# Finding the thickness of a film with (11-20) faces that gives TaAl (WC type) the wanted work function

At what thickness of a film with (11-20) faces does TaAl (WC type) reach a work function of 3.962 eV, within 0.005 eV? To find out, I run calculations with WC in PySCF. These calculations start from structures relaxed earlier with PBE. The setup allows runs at 4.4, 5.9, 7.3 and 8.8 Å, with no settings in between or beyond these.

I start at 5.9 Å, which gives 4.035 eV.

Too high so far. Since a single run gives no direction, a second one follows at 8.8 Å, with 3.964 eV.

The target of 3.962 eV is now met within the tolerance, so the search ends after two runs.